We now ask at which share of Si replaced by Sn the volume per atom of SiGe (zinc blende) reaches 28.8 Å³, to within 0.4 Å³, and we answer this with calculations using revPBE in SIESTA. In answering this, we are restricted to the settings at which a run can be made, namely 0, 25, 50, 75 and 100 %.

The search opens with a run at 50 %, which gives 26.8 Å³. We are below the target and need a second point to see which way to go. At 100 % the calculation gives 31.4 Å³. The straight line through the two most recent runs crosses the target at about 72 %. Taking the closest available setting, 75 %, we find 29.0 Å³. Since this is within the tolerance of the target, the search ends at this point.

All of the runs described above appear in the table below, which keeps them in the order in which they were made.

```
share replaced (%)  volume per atom (Å³)
50                                  26.8
100                                 31.4
75                                  29.0
```